The task is to bring the density of CrPTe3 (C2/m) to 5.63 g/cm³, within 0.01 g/cm³, by changing the biaxial strain in the (001) plane. Each run is a rev-vdW-DF2 calculation in VASP 6.6.1. Only a fixed set of settings can be used. These are -2, -1, 0, +1 and +2 %.

We begin with 0 % and obtain 5.74 g/cm³. With the value too high, and knowing that stretching a crystal usually lowers its density, we choose +1 %. This run gives 5.68 g/cm³. The linear estimate from the last two runs is about +1.8 %. The closest setting we can use is +2 %. There the result is 5.63 g/cm³. The value matches 5.63 g/cm³ within the tolerance, and no further run is needed.